### Locating a crystal with a chosen mean nearest-neighbour distance among crystals that contain bismuth

We searched 11 crystals that contain bismuth for a mean nearest-neighbour distance of 2.03 Å (within 0.03 Å). The mean nearest-neighbour distance of each candidate was computed in turn with r2SCAN in VASP 6.6.1.

Below, the candidates are listed together with their known mean atomic mass.

```
candidate              mean atomic mass (u)
Mg3BiAs2P (P-6m2)                        66
YPtBi (half-Heusler)                    164
CsBiF6 (R-3)                             57
NaBiF6 (Fm-3m)                           43
TiFeBi2O6 (R-3)                          62
NaBiO3 (R-3)                             56
Y3BiSe2O4 (Amm2)                         70
MgCuBi (half-Heusler)                    99
AlSn2BiO6 (Fm-3m)                        57
NbSiBi (P4/nmm)                         110
NaCaNbBiO6 (F-43m)                       46
```

We are guided by earlier results for crystals that contain bismuth, in which a higher mean atomic mass mostly came with a larger mean nearest-neighbour distance. For NaCaNbBiO6, the first candidate, we obtain 2.18 Å. The result exceeds the target, which points to a lower mean atomic mass. We therefore take NaBiF6 (43 u) and obtain 2.04 Å. That result lies within the tolerance, which makes this crystal the one sought. The search took two runs in total.